The question here: at what biaxial strain in the (11-20) plane does the minimum direct gap of Tl9Sb2AsS9 (P3m1) reach 1.496 eV, within 0.006 eV? We answer it with PBE calculations in GPAW. Only the settings 0, +1, +2 and +3 % can actually be computed here.

The first run, at +2 %, gives 1.579 eV. This lies above the target. To see which way the value moves, we run at +1 % as well and get 1.539 eV. Going by a straight line through the two latest runs, the target sits at about −0.1 %. We run at 0 % and obtain 1.500 eV. That is within the tolerance, so the search ends here after three runs.